Picking one of the crystals of space group P-3m1 by its volume per atom

The task: among 13 crystals of space group P-3m1, find one whose volume per atom is 22.0 Å³, within 0.7 Å³. We run PBE in VASP 6.6.1 for one crystal at a time.

Here is the mean atomic mass of each candidate. These values are already known.

| candidate | mean atomic mass (u) |
|---|---|
| Ga4SnS3 | 61.7 |
| InBiSe4 | 106.6 |
| B3F2 | 14.1 |
| Ni2Cu3 | 61.6 |
| GeSn2 | 103.3 |
| NbMoTe4 | 116.5 |
| Ca2H3 | 16.6 |
| Si3B2 | 21.2 |
| In2GeO | 79.6 |
| Mg2Br3 | 57.7 |
| Zr2H3 | 37.1 |
| RuSi6 | 38.5 |
| Sb3Se2 | 104.6 |

We can lean on earlier results for crystals of space group P-3m1. In those, crystals with a higher mean atomic mass mostly had a larger volume per atom. The choice follows this trend. First candidate: Ni2Cu3. Its volume per atom is 11.5 Å³. We are below the target. So we look for a higher mean atomic mass. NbMoTe4, at 116.5 u, gives 27.8 Å³. Draw a straight line through the last two results. It reaches the target near a mean atomic mass of 97.0 u. The closest remaining candidate is GeSn2 (103.3 u), and it gives 32.3 Å³. This is further from the target than before, even though GeSn2 was chosen by the rule of thumb. Clearly the mean atomic mass is not the only thing that matters. We keep going. We are above the target. So we look for a lower mean atomic mass. Ga4SnS3, at 61.7 u, gives 22.2 Å³. The search is over after four runs: this crystal is the one we were looking for.